## Which of the films with (11-20) faces that contain germanium has the work function we want

The question is which of 12 films with (11-20) faces that contain germanium has a work function of 3.85 eV, within 0.03 eV. I calculated the work function for one candidate at a time, with PBE in GPAW.

I looked up the mean nearest-neighbour distance for each candidate in earlier calculations. The table below lists them.

```
candidate	crystal structure	film	mean nearest-neighbour distance (Å)
Si3Ge4C(11-20)	P3m1	5.7 Å	2.24
CaGe2(11-20)	CdI2 type	6.1 Å	2.78
CaGa2GeTe(11-20)	P6_3mc	6.4 Å	2.67
SiGe4C3(11-20)	P3m1	5.0 Å	1.91
SiGeC(11-20)	P3m1	8.3 Å	1.94
SiGe2C(11-20)	P3m1	9.0 Å	2.09
Si2Ge3C3(11-20)	P3m1	8.2 Å	1.93
YAuGe(11-20)	P6_3mc	9.0 Å	2.69
SrCaGe4(11-20)	–	8 Å, Ca at the surface	2.78
GeBi(11-20)	–	9 Å, Ge at the surface	2.67
SrAlGe(11-20)	P-6m2	4.3 Å	2.75
Ta5Nb5Si3Ge2(11-20)	–	8 Å, Ge at the surface	2.51
```

I went by a trend seen in earlier results for films with (11-20) faces that contain germanium. Those with a larger mean nearest-neighbour distance mostly have a smaller work function.

The search began with SiGe2C(11-20). That gives 4.57 eV. The result is above the target. I moved to a crystal with a larger mean nearest-neighbour distance, SrAlGe(11-20) with 2.75 Å. It comes out at 3.43 eV. A straight line through the last two points suggests a mean nearest-neighbour distance of about 2.51 Å. So I took Ta5Nb5Si3Ge2(11-20), at 2.51 Å, the closest remaining match. That gives 4.21 eV. That is too high. So the next candidate has a larger mean nearest-neighbour distance: YAuGe(11-20), at 2.69 Å. It gives 3.84 eV. This is the one. The search among the crystals stops here.